We have 10 crystals of two elements. We want one whose effective electron mass is 0.357 mₑ, give or take 0.020 mₑ. The effective electron mass comes from LDA calculations in Quantum ESPRESSO, one crystal after another.

We already know the minimum direct gap of every candidate from earlier calculations. Here they are.

```
candidate         minimum direct gap (eV)
CO2 (I-42d)                         8.009
HfO2 (rutile)                       3.901
AlF3 (ReO3 type)                    8.453
K3Sb (Fm-3m)                        0.982
GaP (R-3m)                          1.145
CdF2 (fluorite)                     3.302
MoSe2 (P6_3/mmc)                    1.521
AgBr (rock salt)                    2.609
HfO2 (I4_1/amd)                     4.721
AgCl (rock salt)                    3.148
```

For crystals of two elements, a larger minimum direct gap mostly means a larger effective electron mass. We use this to choose the next candidate.

For AlF3, the first candidate, the effective electron mass is 0.559 mₑ. Too high. We move to a smaller minimum direct gap and pick HfO2 (I4_1/amd), whose minimum direct gap is 4.721 eV. This gives 0.578 mₑ. For HfO2 (I4_1/amd), the value moved the wrong way. The minimum direct gap alone does not decide the result. We continue. Since the result is too high, we choose a crystal with a smaller minimum direct gap. This is AgBr, at 2.609 eV. Its result is 0.175 mₑ. A straight line through the last two results puts the target at a minimum direct gap of about 3.563 eV. Of the remaining candidates, CdF2 comes nearest (3.302 eV). It gives 0.367 mₑ. This is the crystal we wanted. It took four runs.